## A search over thickness of a film with (10-10) faces for a chosen surface energy of Li3P (P6_3/mmc)

To find the thickness of a film with (10-10) faces at which Li3P (P6_3/mmc) had a surface energy of 1.490 J/m², within 0.010 J/m², a series of PBEsol calculations was run in ABINIT. Runs could be performed only at 3.6, 7.3, 10.9 and 14.6 Å.

The first value obtained, at 3.6 Å, was 0.949 J/m². At the outermost setting the value was too low. This left the settings on one side only, and of these 7.3 Å was taken next. It gave 1.370 J/m². The change had been in the right direction but too small, so 10.9 Å was tried next and gave 1.466 J/m². Since the last step had not gone far enough, the search continued in the same direction to 14.6 Å, which gave 1.492 J/m². The search was therefore finished, having reached 1.490 J/m² within the tolerance.